## Screening crystals that contain oxygen for a target volume per atom

For 11 crystals that contain oxygen, the aim is to find one with a volume per atom of 15.222 Å³ (tolerance 0.300 Å³). The volume per atom was obtained one candidate at a time, using PET-OMAD-S in UPET 0.3.1. The mean atomic mass is already known for every candidate and is listed below.

```
candidate,mean atomic mass (u)
WGePbO6 (P2),62.2
Ba2HfPbO6 (P4/mmm),75.6
LuNbSiGeO8 (I-4m2),41.4
SrHfO3 (P4/mbm),62.8
ZrO2 (Pca2_1),41.1
V2ZnO6 (C2/m),29.3
LaCuSeO (P4/nmm),74.4
ZrHfO4 (P2_1/c),55.6
K2ZrO3 (Pnma),36.2
ScNbO4 (P2/c),33.6
MgZn2CdO4 (Amm2),41.4
```

The choice was guided by a trend seen in earlier results for crystals that contain oxygen: a higher mean atomic mass mostly comes with a larger volume per atom.

1. The first candidate is MgZn2CdO4, for which a volume per atom of 13.417 Å³ is obtained.
2. To bring the result up, ZrHfO4 was tried, having a higher mean atomic mass of 55.6 u. It gives 12.535 Å³.
3. For ZrHfO4, the result went the wrong way despite its mean atomic mass. Other factors besides mean atomic mass clearly play a part, so further candidates are calculated. As the result is below the target, Ba2HfPbO6 was chosen next for its higher mean atomic mass (75.6 u). This gives 15.020 Å³.

With the target of 15.222 Å³ matched within tolerance, the search ends at this crystal after three runs.